**Density of AgHF2 (R-3m) as a function of share of Ag replaced by Li**

I wanted to know at which share of Ag replaced by Li the density of AgHF2 (R-3m) reaches 3.3 g/cm³, within 0.2 g/cm³. I answered this with calculations using PBEsol in VASP. Calculations are possible at 0, 25, 50, 75 and 100 % only, and at no other setting.

At 0 %, the first run gives 4.4 g/cm³. My first run used a setting at one end of the range, and its value came out too high. That leaves only the settings on one side, so I ran 50 % next. It gives 3.8 g/cm³. Drawing a straight line through the last two points puts the target at about 92 %. At 100 %, the closest available setting, the result is 2.3 g/cm³. A straight line through the two latest runs points to about 67 %. The nearest available setting is 75 %, where I obtained 3.0 g/cm³. Between the adjacent settings 50 % and 75 %, the results bracket 3.3 g/cm³, but both miss it by more than the tolerance. The closest is 75 %, which gives 3.0 g/cm³. Interpolating linearly, I would expect 3.3 g/cm³ at about 66 %.